We look for the biaxial strain in its plane that gives Ga3Se2S (single layer) a minimum direct gap of 3.666 eV, to within 0.060 eV. Each run is a GLLB-SC calculation in GPAW 26.7.0. All structures come from an earlier relaxation with PBE. Each run must use one of the listed settings. These are -1.5, 0, +1.5 and +3 %.

At +3 %, the first run gives 2.472 eV. The first run used the setting at one end of the range. Its result was too low. Only settings on one side remain, so +1.5 % comes next. It gives 2.862 eV. Draw a straight line through the last two results. It hits the target at about -1.6 %. We run the nearest setting, -1.5 %, and get 3.692 eV. This is close enough to 3.666 eV. The answer is -1.5 %, with 3.692 eV, after three runs.